Band gap of HgSe (zinc blende) as a function of thickness of a film with (110) faces

The task is to find the thickness of a film with (110) faces at which the band gap of HgSe (zinc blende) reaches 0.8 eV, within 0.1 eV. r2SCAN calculations in VASP provide the answer. The available runs cover 4.3, 8.7, 13 and 17.4 Å and no settings in between.

We start at 17.4 Å and obtain 0.3 eV. Because the first run sits at an end of the range and falls short, the search continues on the one remaining side. Setting 13 Å follows and yields 0.5 eV. We need to go further in the same direction and run 8.7 Å, which returns 0.8 eV. That meets the target of 0.8 eV within the tolerance, and the search stops.